We look for a change in volume per atom of 2.754 %, within 0.200 %, among 11 bismuth-doped crystals. The change in volume per atom is calculated with PBEsol in VASP, one candidate at a time. Earlier calculations give the distance to the site's neighbours of each candidate. Here they are.

```
candidate,crystal structure,defect,mean distance to neighbours (Å)
Si5GeN8,Pm,"Bi-doped, cell of 28 atoms",2.119
Ge3N4,I-43d,"Bi-doped, cell of 28 atoms",2.179
ZrN,NiAs type,"Bi-doped, cell of 36 atoms",2.454
CdPbTeS,R3m,"Bi-doped, cell of 28 atoms",3.011
MgZn2CdS4,Amm2,"Bi-doped, cell of 32 atoms",2.769
Cd3HgTe4,R3m,"Bi-doped, cell of 32 atoms",2.823
HfTi3C3N,R3m,"Bi-doped, cell of 32 atoms",2.369
MgZnO2,P3m1,"Bi-doped, cell of 32 atoms",2.221
Si3Ge3Sn2,P3m1,"Bi-doped, cell of 32 atoms",2.684
Se,P3_221,"Bi-doped, cell of 27 atoms",2.748
ZnHgSe2,P3m1,"Bi-doped, cell of 32 atoms",2.738
```

Earlier results give us a rule of thumb for bismuth-doped crystals. When the distance to the site's neighbours is larger, the change in volume per atom is mostly smaller. This guides which candidate we try. First candidate: Bi-doped ZrN. Its change in volume per atom is 1.967 %. We are below the target. So we look for a smaller distance to the site's neighbours. Bi-doped HfTi3C3N, at 2.369 Å, gives 2.598 %. The search is over after two runs: this crystal is the one we were looking for.